### Screening films with (11-20) faces by ionisation energy

Which of 11 films with (11-20) faces has an ionisation energy of 6.004 eV, within 0.060 eV? We calculate the ionisation energy for one candidate at a time with HSE06 in VASP 6.6.1. Before the calculations, each structure was relaxed using r2SCAN. Known values of the band gap from earlier calculations are given for all candidates in the table below.

```json
[
  {"candidate": "GaInAs2(11-20)", "crystal structure": "R3m", "film": "4.2 Å", "band gap (eV)": 2.323},
  {"candidate": "Mg2TeSe(11-20)", "crystal structure": "–", "film": "8 Å, Te at the surface", "band gap (eV)": 3.559},
  {"candidate": "Al3BiSbAs(11-20)", "crystal structure": "P3m1", "film": "4.3 Å", "band gap (eV)": 2.152},
  {"candidate": "Zn4SeS3(11-20)", "crystal structure": "P3m1", "film": "9.6 Å", "band gap (eV)": 3.473},
  {"candidate": "HgCdTe2(11-20)", "crystal structure": "R3m", "film": "4.7 Å", "band gap (eV)": 2.284},
  {"candidate": "Al2PN(11-20)", "crystal structure": "R3m", "film": "5.2 Å", "band gap (eV)": 1.703},
  {"candidate": "InSb(11-20)", "crystal structure": "wurtzite", "film": "6.9 Å", "band gap (eV)": 1.252},
  {"candidate": "Zn2TeSe(11-20)", "crystal structure": "R3m", "film": "6.2 Å", "band gap (eV)": 2.586},
  {"candidate": "Si(11-20)", "crystal structure": "R-3", "film": "11.7 Å, H-capped", "band gap (eV)": 1.155},
  {"candidate": "GaAlAs2(11-20)", "crystal structure": "R3m", "film": "4.0 Å", "band gap (eV)": 2.480},
  {"candidate": "In5Sb3As2(11-20)", "crystal structure": "R3m", "film": "6.7 Å", "band gap (eV)": 0.862}
]
```

Earlier results for films with (11-20) faces suggest a rule. Those with a larger band gap mostly show a higher ionisation energy, and this steers the choice. The first candidate is HgCdTe2(11-20). Its ionisation energy comes out as 5.658 eV. We need a higher value and therefore a larger band gap. The next candidate, GaAlAs2(11-20) (2.480 eV), yields 5.899 eV. The last two results, joined by a straight line, point to a band gap near 2.565 eV. Running Zn2TeSe(11-20), whose band gap of 2.586 eV is the nearest among those left, gives 5.981 eV. This crystal meets the target of 6.004 eV, and the search stops here.